Calculations with GPAW 26.7.0 at the PBEsol level were carried out candidate by candidate to find which of 12 crystals that contain selenium has an effective hole mass of 0.312 mₑ within 0.010 mₑ.

The following table collects the minimum direct gaps of the candidates, which are known from earlier calculations.

```json
[
  {"candidate": "Zn2CdSeS2 (P3m1)", "minimum direct gap (eV)": 0.64},
  {"candidate": "Mg2ZnCdSe4 (Cm)", "minimum direct gap (eV)": 1.38},
  {"candidate": "Ba4Y2ScGaSe10 (Cm)", "minimum direct gap (eV)": 1.03},
  {"candidate": "Be3CdSe3S (R3m)", "minimum direct gap (eV)": 2.53},
  {"candidate": "CaPbSe2 (R-3m)", "minimum direct gap (eV)": 1.25},
  {"candidate": "MgZn5Te3Se3 (P3m1)", "minimum direct gap (eV)": 0.69},
  {"candidate": "TiZnCdSe4 (I-4)", "minimum direct gap (eV)": 1.30},
  {"candidate": "Li2AlInSe4 (I-4)", "minimum direct gap (eV)": 2.16},
  {"candidate": "Mg3Zn3Se2S4 (Cm)", "minimum direct gap (eV)": 1.58},
  {"candidate": "Zn3TeSeS (Imm2)", "minimum direct gap (eV)": 1.07},
  {"candidate": "GaAgSeS (I2_12_12_1)", "minimum direct gap (eV)": 0.55},
  {"candidate": "Zn6Te2SeS3 (P3m1)", "minimum direct gap (eV)": 0.33}
]
```

The choice among the candidates is guided by earlier results for crystals that contain selenium, in which a larger minimum direct gap mostly came with a larger effective hole mass.

For the first candidate, Zn6Te2SeS3, the calculation gives 0.287 mₑ.

As the result is too low, Zn2CdSeS2 was taken next because of its larger minimum direct gap, 0.64 eV, and it gives 0.297 mₑ.

A linear estimate from the last two results places the target near a minimum direct gap of 1.10 eV. The closest remaining candidate is Zn3TeSeS, with 1.07 eV. It gives 0.233 mₑ.

The value for Zn3TeSeS departs further from the target, against the expected trend, so the minimum direct gap is evidently not the only factor. With the result below the target, we turned to Mg2ZnCdSe4, whose minimum direct gap of 1.38 eV is larger, and found 0.306 mₑ.

Since this lies within the tolerance, this crystal is the one that was looked for, and four runs were needed in all.